## Density screening across crystals that contain strontium

Target: density equal to 2.0 g/cm³ within 0.2 g/cm³, among 13 crystals that contain strontium. Method PBE, code VASP 6.6.1, one candidate per run. Known beforehand for each candidate is its mean atomic mass:

| candidate | mean atomic mass (u) |
|---|---|
| SrMo3 (Cu3Au type) | 93.9 |
| SrAlH3 (cubic perovskite) | 23.5 |
| SrPb2 (I4/mmm) | 167.3 |
| Sr3Br2 (P-3m1) | 84.5 |
| SrCu2As2 (I4/mmm) | 72.9 |
| SrIn4O3 (Im-3m) | 74.4 |
| SrSc3Zn (Cmmm) | 57.6 |
| SrAl4Bi2 (I4/mmm) | 87.6 |
| Rb3SrCl (R-3m) | 75.9 |
| SrMo (Cmcm) | 91.8 |
| SrAlO (P-6m2) | 43.5 |
| SrTiO3 (P6/mmm) | 36.7 |
| SrMgTa3Sb (P-6m2) | 129.4 |

Earlier results for crystals that contain strontium show that those with a higher mean atomic mass mostly have a higher density. That guides the choice here.

1. First candidate: Sr3Br2, with a density of 3.6 g/cm³.
2. Too high, so next a crystal with a lower mean atomic mass: SrSc3Zn (57.6 u), which gives 3.0 g/cm³.
3. Since the value is too high, a lower mean atomic mass is needed. SrAlO, with 43.5 u, gives 3.6 g/cm³.
4. For SrAlO the value moved away from the target. The tendency with mean atomic mass does not hold here. Since the value is too high, a lower mean atomic mass is needed. SrAlH3, with 23.5 u, gives 2.0 g/cm³.

That is close enough to 2.0 g/cm³ to be within the tolerance, so this crystal is the one sought.